We have 9 crystals that contain titanium and want one with a transverse speed of sound of 3.18 km/s, allowing 0.07 km/s. Calculations with PET-OMat-S in UPET are made for one candidate at a time.

We start from values of volume per atom that were already calculated for every candidate:

\begin{tabular}{lrr}
\hline
candidate & structure & volume per atom (Å³) \\
\hline
Ti2CoCu & Pm & 13.7 \\
Ti2Co3PtSi2 & Pm & 13.1 \\
ZrTiVSi3 & Amm2 & 15.6 \\
ZrTiPdSi3 & Amm2 & 16.0 \\
TiNiIr2Si4 & Pm & 14.1 \\
Hf3Ti5N8 & P2/m & 10.5 \\
Ti2CoCu & P4mm & 13.8 \\
ZrHf2TiN4 & Cm & 11.3 \\
TiMoGe & P3m1 & 16.8 \\
\hline
\end{tabular}

Earlier results for crystals that contain titanium show that those with a larger volume per atom mostly have a lower transverse speed of sound. We use this to guide the choice.

The first candidate is ZrTiVSi3, and its transverse speed of sound comes out as 3.69 km/s.

Since we are above the target, we choose a crystal with a larger volume per atom. TiMoGe, at 16.8 Å³, gives 1.96 km/s.

A straight line through the last two results puts the target at a volume per atom of about 16.0 Å³. Among the crystals left, ZrTiPdSi3 comes nearest, with 16.0 Å³, and it gives 3.09 km/s.

With three runs completed, the search has found nothing, and it is worth seeing why it stops. The rule guiding the search, applied to the results so far, calls for a volume per atom between 15.6 Å³ and 16.0 Å³ when aiming at 3.18 km/s. No untried candidate falls between those values. The closest we came was 3.09 km/s, for ZrTiPdSi3.